Pressure as a means to set the elastic constant C44 of Au (fcc)

At which pressure does the elastic constant C44 of Au (fcc) come to 36.49 GPa, within 0.50 GPa? This is answered with PBEsol in Quantum ESPRESSO. Values can be obtained at 0, 1.5, 3, 4.5 and 6 GPa, but not in between.

At 1.5 GPa, the first run gives 39.16 GPa. This is above the target. A second run, at 3 GPa, is needed to find the direction. It gives 41.72 GPa. A straight line through the last two runs reaches the target at about -0.1 GPa. The nearest setting available is 0 GPa. It gives 36.58 GPa. This meets the target of 36.49 GPa within the tolerance. The search is complete.